Finding the biaxial strain in the (0001) plane at which ScGe2SbTe5 (P3m1) reaches a given band gap

The aim was to find the biaxial strain in the (0001) plane at which the band gap of ScGe2SbTe5 (P3m1) reached 0.347 eV, within 0.006 eV. Calculations with PBE+rVV10L in VASP were used to answer this. The crystal structures had been relaxed with rev-vdW-DF2 before these calculations. Runs were possible only at the following settings: 0, +1, +2 and +3 %.

Starting at +1 %, the calculated value was 0.380 eV.

Being too high, the first result alone did not indicate which way to move. A second run at 0 % gave 0.425 eV.

A linear estimate from the last two runs put the target at about +1.7 %, so the next run was made at the nearest available setting, +2 %. It gave 0.345 eV.

This value was accepted as within the tolerance, which ended the search.